At what shear strain between [110] and [001] does the maximum zone-centre phonon frequency without LO shift of BaTiO3 (cubic perovskite) reach 457 cm⁻¹, within 1 cm⁻¹? This is determined by calculations with PET-OMAD-S in UPET. Only the settings 0, +0.75, +1.5 and +2.25 % are available for runs.

The initial run at 0 % gives a value of 454 cm⁻¹. The first value, obtained at the extreme setting, falls short of the target. Only one side is left open, and the next run, with +1.5 %, gives 460 cm⁻¹. Drawing a straight line through the last two results places the target at about +0.75 %. The run is made at +0.75 %, the nearest setting, and gives 457 cm⁻¹. This value meets the tolerance, and no further runs are needed.